# Looking for a crystal with a chosen c-axis Drude plasma energy among crystals that contain carbon

My aim was to find a crystal among 13 crystals that contain carbon with a c-axis Drude plasma energy of 5.960 eV, allowing a deviation of 0.070 eV. Each candidate was calculated separately with PBE in VASP. The following table shows the Fermi velocity of the candidates, as known from earlier calculations.

| candidate | structure | mean Fermi velocity (×10⁵ m/s) |
|---|---|---|
| HfNbCN | R3m | 6.5 |
| HfCrC2 | R-3m | 2.9 |
| TiTaC2 | R-3m | 6.6 |
| HfC2 | P6/mmm | 8.9 |
| NbC | WC type | 3.6 |
| Ti2CN | R-3m | 5.9 |
| HfTaC2 | P-3m1 | 6.0 |
| VWAsC | R3m | 3.0 |
| Zr2CN | R-3m | 8.0 |
| LaC2 | I4/mmm | 7.1 |
| TiNbC2 | R-3m | 6.1 |
| ZrNbCN | R3m | 6.5 |
| Hf2CN | R-3m | 8.9 |

Since earlier results for crystals that contain carbon show that a higher Fermi velocity mostly means a higher c-axis Drude plasma energy, I used the Fermi velocity to decide where to look next. My first calculation was for HfCrC2, with a result of 4.651 eV. Because the result was too low, I looked for a higher Fermi velocity and chose Ti2CN at 5.9 ×10⁵ m/s. I got 5.968 eV. I took this crystal as the answer, having made two runs.